Find the biaxial strain in the (001) plane for which the mean nearest-neighbour distance of GaNi2As (Pmc2_1) is 2.334 Å, to within 0.001 Å. The mean nearest-neighbour distance comes from PBEsol calculations in GPAW. The available settings are -2, -1, 0, +1 and +2 %. There are no runs at any other setting.

The first calculation, at 0 %, yields 2.332 Å. Current value: too low. The physics says that stretching a crystal usually moves its atoms apart, so the next setting is +2 %, and it yields 2.338 Å. A straight line through the last two runs reaches the target at about +0.7 %. The nearest available setting is +1 %, which gives 2.334 Å. That is close enough to 2.334 Å, within the tolerance, so the search ends after three runs.